# Volume per atom of AlB5N6 (Amm2) as a function of pressure

We search for the pressure that brings the volume per atom of AlB5N6 (Amm2) to 8.75 Å³. The tolerance is 0.05 Å³. All runs use rev-vdW-DF2 in VASP 6.6.1. The settings available for runs are 0, 1.5, 3, 4.5 and 6 GPa, and no others.

First run: at 0 GPa, the value is 9.83 Å³.

So far the result is too high. Since pressure lowers the volume per atom, the next run uses 1.5 GPa. The result is 9.44 Å³.

A linear estimate from the last two runs points to about 4.2 GPa. We run at 4.5 GPa, the closest setting available. The result is 8.94 Å³.

Drawing a straight line through the last two results gives about 5.6 GPa. The nearest setting we can use is 6 GPa. There the value is 8.76 Å³.

This is close enough to the target of 8.75 Å³. The search is complete.

The runs appear below in the order in which they were carried out.

| pressure (GPa) | volume per atom (Å³) |
|---|---|
| 0 | 9.83 |
| 1.5 | 9.44 |
| 4.5 | 8.94 |
| 6 | 8.76 |